## Finding a target lattice parameter a among crystals with the cubic Laves structure

We looked for a crystal among 16 crystals with the cubic Laves structure whose lattice parameter a is 7.3729 Å, within 0.1000 Å, calculating one candidate at a time using PBE in GPAW.

We already know the mean atomic mass for all candidates, as shown below.

| candidate | mean atomic mass (u) |
|---|---|
| LuAl2 | 76.3 |
| CsBi2 | 183.6 |
| ScIr2 | 143.1 |
| CsHg2 | 178.0 |
| ZrCo2 | 69.7 |
| BeCu2 | 45.4 |
| SrPt2 | 159.3 |
| HfW2 | 182.1 |
| ZrV2 | 64.4 |
| YPt2 | 159.7 |
| ScCo2 | 54.3 |
| CdAg2 | 109.4 |
| Ru2W | 128.7 |
| CaPd2 | 84.3 |
| MgW2 | 130.7 |
| ZrNi2 | 69.5 |

The choice is guided by earlier results for crystals with the cubic Laves structure. In these, crystals with a higher mean atomic mass mostly also have a larger lattice parameter a.

First in line is ScCo2. Its lattice parameter a is 6.8989 Å. Below the target, so the search turns to a higher mean atomic mass. For LuAl2, with a mean atomic mass of 76.3 u, the result is 7.7489 Å. A straight-line estimate through the last two results lands at a mean atomic mass of about 66.6 u. Since ZrV2, at 64.4 u, is closest among the rest, it was run next and gave 7.3577 Å. This crystal is the one we were looking for, so the search stops here.